Calculations with PET-MAD-S 1.6 in UPET 0.3.1 are used to identify, among 12 crystals with the rock-salt structure, a crystal with a longitudinal speed of sound of 4.4 km/s, within 0.2 km/s. Candidates are taken one at a time.

The mean nearest-neighbour distance of each candidate, known from earlier calculations, is listed in the following table.

| candidate | mean nearest-neighbour distance (Å) |
|---|---|
| YS | 2.767 |
| VN | 2.053 |
| GaTe | 2.931 |
| TaN | 2.197 |
| GaSb | 2.870 |
| MgS | 2.604 |
| LiCl | 2.560 |
| GeSn | 2.882 |
| InTe | 3.118 |
| ZnO | 2.132 |
| MgO | 2.101 |
| NiO | 2.056 |

In selecting candidates, use was made of the observation that crystals with the rock-salt structure with a larger mean nearest-neighbour distance mostly have a lower longitudinal speed of sound, according to earlier results. The first candidate is InTe, with a calculated longitudinal speed of sound of 3.0 km/s. To raise the result, a candidate with a smaller mean nearest-neighbour distance is selected: GaSb (2.870 Å), giving 3.5 km/s. Since the result is too low, YS is chosen next for its smaller mean nearest-neighbour distance of 2.767 Å. Its calculated value is 5.6 km/s. The search ended without a result. On the evidence of the computed values and the rule that guided the selection, the sought crystal would have a mean nearest-neighbour distance between 2.767 Å and 2.870 Å, but none of the remaining untried candidates falls within that range. The closest value obtained was that of GaSb, at 3.5 km/s.